The aim was to find which of 12 crystals of space group P4/mmm has a shear modulus of 43.9 GPa to within 3.0 GPa. Candidates were calculated one after another with MACE 0.3.16 at the MACE-MPA-0 level.

For each candidate, the mean nearest-neighbour distance obtained in earlier calculations is summarized in the table below.

| candidate | mean nearest-neighbour distance (Å) |
|---|---|
| ZrZn2Ga | 2.8487 |
| Zr2CO | 2.3159 |
| NbCu6Mo | 2.5777 |
| LaMn2Ge2C | 2.3109 |
| Ca2CuAsO4 | 2.1398 |
| CsYHf2O6 | 2.2181 |
| Ba4ScTa2SbO12 | 2.2029 |
| Fe4CoNi2Cu | 2.5118 |
| CaZrAl2O6 | 1.9821 |
| GaCd2Ni3 | 2.6040 |
| CsTlI2Br | 3.3108 |
| Mn3Cu5Ag2 | 2.6369 |

For crystals of space group P4/mmm, earlier results indicate that the shear modulus is mostly lower when the mean nearest-neighbour distance is larger. This relation was applied in selecting the candidates.

The first candidate was Fe4CoNi2Cu, for which a shear modulus of 61.3 GPa was obtained. Since the value exceeded the target, Mn3Cu5Ag2, with a larger mean nearest-neighbour distance of 2.6369 Å, was calculated next, yielding 31.0 GPa. According to a linear estimate, the target corresponded to a mean nearest-neighbour distance of about 2.5836 Å. The next candidate was NbCu6Mo (2.5777 Å), which gave 41.0 GPa. This crystal matches the target of 43.9 GPa within the tolerance and was accordingly taken as the result of the search.